At which share of Ag replaced by Na does the band gap of AlAg2BS4 (I-4) reach 3.8 eV, within 0.1 eV? We answer this with HSE06 calculations in VASP 6.6.1. The calculations use structures previously relaxed with PBEsol. The accessible settings are restricted to 0, 25, 50, 75 and 100 %.

We begin at 50 % and obtain 3.5 eV.

Too low, but the trend is not yet known. A second run at 25 % yields 3.4 eV.

The last step moved the wrong way. The next run, at 75 %, gives 3.8 eV.

This meets the target of 3.8 eV within tolerance, ending the search after three runs.